In this exercise we ask at which shear strain between [001] and [110] the Fermi velocity of NiSi2 (fluorite) reaches 6.39 ×10⁵ m/s, within 0.02 ×10⁵ m/s. We answer the question with PBEsol calculations in Quantum ESPRESSO. Keep in mind that runs are available only at 0, +1.5, +3 and +4.5 %, so the answer has to be one of these values.

A first run at 0 % gives a value of 6.62 ×10⁵ m/s. Since the first run already sat at an end of the range and came out too high, the search can only move the other way. +1.5 % gives 6.52 ×10⁵ m/s. If we draw a straight line through the two most recent results, it meets the target near +3.4 %. We therefore run at +3 %, the closest setting we can use, and get 6.40 ×10⁵ m/s. This result is within the tolerance, which completes the search.